### Search for the strain along [11-20] under uniaxial stress that gives V2Sn2SeS7 (P3m1) a target maximum atomic spin moment

The strain along [11-20] under uniaxial stress is to be found at which V2Sn2SeS7 (P3m1) has a maximum atomic spin moment of 1.015 μB, within 0.006 μB. Calculations are done with PBE+D3(BJ) in the unnamed code. The available settings are limited to -2, -1, 0, +1 and +2 %.

A first run at 0 % gives 1.101 μB. The value is too high, and the direction to go is not yet clear. A second run at +1 % gives 1.102 μB. The step went the wrong way, so -1 %, on the other side, is tried next. It gives 1.088 μB. The direction was right, the step too short. The next run, at -2 %, gives 1.016 μB. The target of 1.015 μB is met within the tolerance. The search is complete after four runs.